## Controlling the effective hole mass of AlBN2 (R3m) with the biaxial strain in the (0001) plane: a worked exercise

Exercise: find the biaxial strain in the (0001) plane for which the effective hole mass of AlBN2 (R3m) equals 0.869 mₑ to within 0.006 mₑ. We use LDA, as implemented in SIESTA. The allowed settings are -1.5, 0, +1.5 and +3 %, and no others.

We begin at +1.5 %. The result is 0.910 mₑ. That is too high. A single point does not show the trend. A run at 0 % gives 0.949 mₑ. From the last two points, a straight line predicts the target at roughly +3.1 %. We choose +3 %, which is closest. The result is 0.866 mₑ. The value matches the target within the tolerance. The search is complete after three runs.